We search 14 crystals of space group C2 for one with a formation energy of -0.60 eV/atom, within 0.07 eV/atom, and calculate each candidate in turn with PBEsol in VASP.

The table lists the mean atomic mass of each candidate, which is already known.

\begin{tabular}{lr}
\hline
candidate & mean atomic mass (u) \\
\hline
In6BiSbAs2P2 & 103 \\
LiV2BiO7 & 39 \\
Ni4WMo3O16 & 40 \\
Ga2In4Sb3As3 & 99 \\
Ti2TaNbV2N6 & 46 \\
In2Cu2TeS3 & 73 \\
Al3GaIn2As6 & 69 \\
In5CuTe8 & 118 \\
ZnCrSi & 48 \\
Al2In2Se5S & 71 \\
W3Si5Ge & 85 \\
Ge7Pb5 & 129 \\
Zr2Ti2Si5Ge3 & 53 \\
K2BiSbO4 & 59 \\
\hline
\end{tabular}

Among crystals of space group C2, a higher mean atomic mass mostly goes with a higher formation energy, according to earlier results. This guides which candidate we try.

Our first calculation, for In5CuTe8, yields -0.26 eV/atom. This is too high, so we move to a crystal with a lower mean atomic mass: In6BiSbAs2P2, with 103 u. It gives -0.09 eV/atom. Contrary to the rule of thumb, the value for In6BiSbAs2P2 lies further off, so the mean atomic mass is not the whole story. We need a lower result, so we take W3Si5Ge, with a lower mean atomic mass of 85 u. The calculation gives -0.29 eV/atom. Fitting a straight line to the last two results gives about 57 u for the mean atomic mass. The closest candidate left is K2BiSbO4 (59 u), which yields -1.52 eV/atom. From the last two points, a straight line gave about 78 u for the mean atomic mass at the target. In2Cu2TeS3, with 73 u, was nearest among those left and gave -0.42 eV/atom. A straight line through the last two results puts the target at a mean atomic mass of about 71 u. Of the crystals left, Al2In2Se5S comes nearest, with 71 u. It gives -0.65 eV/atom. This crystal matches the target of -0.60 eV/atom, and the search ends.